We determine, with PBE in VASP 6.6.1, the biaxial strain in the (001) plane at which BaSrRu2O6 (Imm2) attains a volume per atom of 13.029 Å³ to within 0.020 Å³. Calculations are available only at 0, +0.8, +1.6 and +2.4 %.

Starting at 0 % gives 12.914 Å³. The value is too low. Since stretching a crystal usually gives it more volume, the next setting is +1.6 %, which gives 13.157 Å³. The last two results, joined by a straight line, meet the target near +0.76 %. At +0.8 %, the closest available setting, the value is 13.035 Å³. This meets the target of 13.029 Å³ within tolerance, ending the search after three runs.